Selection among crystals of four elements by bulk modulus

Among 8 crystals of four elements, a crystal is sought whose bulk modulus is 148.33 GPa ± 5.00 GPa. Candidates are calculated one by one with PET-OMat-S in UPET. The mean nearest-neighbour distance of each candidate is known from earlier calculations and is listed below.

<table>
<tr><th>candidate</th><th>mean nearest-neighbour distance (Å)</th></tr>
<tr><td>Li4In2CoAg (R3m)</td><td>2.683</td></tr>
<tr><td>TiMn2MoO6 (R3)</td><td>2.007</td></tr>
<tr><td>Ta2NbAsO10 (Cm)</td><td>1.880</td></tr>
<tr><td>ScAl2RuO6 (R3)</td><td>1.918</td></tr>
<tr><td>Cs2MnCoI6 (P-3m1)</td><td>3.090</td></tr>
<tr><td>TaNbAl10Pt4 (Cmmm)</td><td>2.630</td></tr>
<tr><td>Ce2Al2SiGe (Imm2)</td><td>2.691</td></tr>
<tr><td>Al3NiPtRu (C2/m)</td><td>2.569</td></tr>
</table>

For crystals of four elements, earlier results indicate that the bulk modulus is mostly lower where the mean nearest-neighbour distance is larger. The search uses this as a guide.

ScAl2RuO6 is calculated first. Its bulk modulus is 193.53 GPa. Since the value lies above the target, TiMn2MoO6 is chosen for its larger mean nearest-neighbour distance of 2.007 Å. It yields 146.96 GPa. This crystal is the one sought, and the search ends after two runs.